At what biaxial strain in its plane does the ionisation energy of GeSe (single layer) come to 4.859 eV, within a tolerance of 0.030 eV? Calculations with HSEsol in VASP 6.6.1 are used to find out. The crystal structures used here had been relaxed beforehand with PBEsol. Calculations for this entry are available only at -1, 0, +1 and +2 %.

Starting at 0 %, the calculation gives 4.485 eV. This is too low, and since a single run does not show which way to go, a second one is made at +2 %, giving 4.847 eV. The result lies within the allowed deviation from the target, so the search ends after two runs.